Searching films with (010) faces for a target electron affinity

The aim is to identify one of 8 films with (010) faces with an electron affinity of 4.6 eV, accurate to 0.1 eV, and PBEsol+U calculations in VASP are carried out candidate by candidate. Structural relaxation preceded the calculations and was performed with PBEsol.

The band gap of each candidate is known from earlier calculations and is listed in the following table.

| candidate | crystal structure | film | band gap (eV) |
|---|---|---|---|
| ZnCdSnO4(010) | – | 10 Å, Zn at the surface | 1.1 |
| Zn3SeS2(010) | Imm2 | 11.6 Å | 2.3 |
| SrFeCuO3(010) | Amm2 | 7.9 Å | 0.6 |
| CdGeSnO4(010) | – | 10 Å, Ge at the surface | 1.5 |
| Cd2SnO4(010) | – | 10 Å, Cd at the surface | 0.7 |
| HfTiO4(010) | P2_1/m | 7.7 Å | 4.2 |
| MgCdSnO4(010) | – | 10 Å, Mg at the surface | 1.4 |
| Li2TiO3(010) | Immm | 3.9 Å | 3.7 |

Earlier results for films with (010) faces show that those with a larger band gap mostly have a smaller electron affinity, and this trend guided the choice of candidates. Cd2SnO4(010) is taken as the first candidate and yields 5.3 eV. As the result exceeds the target, the search turns to a crystal with a larger band gap, namely CdGeSnO4(010) (1.5 eV), and obtains 4.5 eV. This crystal is therefore the one that was sought, and the search ended there.